## Identification of a crystal with the required effective electron mass among crystals that contain gallium

The search covers 11 crystals that contain gallium, with a target effective electron mass of 0.14 mₑ and a tolerance of 0.01 mₑ. Calculations are made with LDA in GPAW, one candidate at a time. The crystal structures were relaxed with r2SCAN+D3(BJ) before these calculations. For each candidate, the band gap from previous calculations is shown in the table below.

| candidate | structure | band gap (eV) |
|---|---|---|
| AlGa2InO6 | Cm | 2.242 |
| GaIn3Se3S | Cm | 0.373 |
| Ga6TeSe5 | Cm | 0.610 |
| GaSe | P6_3mc | 0.728 |
| Ga3InS4 | P3m1 | 1.099 |
| AlGa3B2N6 | Cm | 1.616 |
| GaIn3Se3S | Pm | 0.348 |
| GaSe | R3m | 0.737 |
| Ga2SeS | C2/m | 0.989 |
| GaInSe2 | P-3m1 | 0.302 |
| Ga6Se5S | Cm | 0.848 |

In choosing among the candidates, use is made of the observation that, for crystals that contain gallium, a larger band gap mostly goes with a larger effective electron mass.

The first candidate is AlGa3B2N6, with an effective electron mass of 0.38 mₑ. Too high. A smaller band gap is chosen next, that of GaInSe2 (0.302 eV), which yields 0.07 mₑ. A straight line through the last two results puts the target at a band gap of about 0.599 eV. Ga6TeSe5 comes nearest among those left (0.610 eV) and gives 0.10 mₑ. From a straight line through the two latest results, a band gap of about 1.021 eV is expected. Of the remaining crystals, Ga2SeS (0.989 eV) is nearest, giving 0.14 mₑ. This matches 0.14 mₑ within the tolerance, so the search is concluded with this crystal.